This page follows a search among 15 crystals that contain magnesium for a Debye temperature of 298.0 K, within 20.0 K. Each candidate gets its own PBEsol calculation in the unnamed code. For each candidate, we already know the volume per atom from previous calculations. The table collects these values.

```
candidate,structure,volume per atom (Å³)
MgSn2Bi2,R-3m,29.3
Mg3Hg3Te4Se2,P3m1,31.5
MgV2O4,spinel,10.4
Mg6Te5Se,C2/m,24.8
MgNiO3,R-3,9.3
MgCO3,R-3c,9.3
MgInAsSe,R3m,27.4
MgSc3O,Pm-3m,17.5
MgZnSiGeP4,I-4,20.3
MgGaInO4,R3m,11.7
MgVO3,Cmcm,13.9
MgPbSeS,P4/mmm,23.8
MgCuP,P6_3/mmc,15.3
MgTeH2O5,C2/c,11.8
MgMnF6,Fm-3m,13.5
```

Earlier results for crystals that contain magnesium show that those with a larger volume per atom mostly have a lower Debye temperature. We use this to guide the choice. Our first calculation, for MgVO3, yields 477.9 K. Too high, so we pick MgZnSiGeP4, with a larger volume per atom of 20.3 Å³, and get 427.7 K. Since the value is too high, we try Mg6Te5Se, which has a larger volume per atom (24.8 Å³). It gives 301.4 K. That makes this crystal the one we want, and we stop here.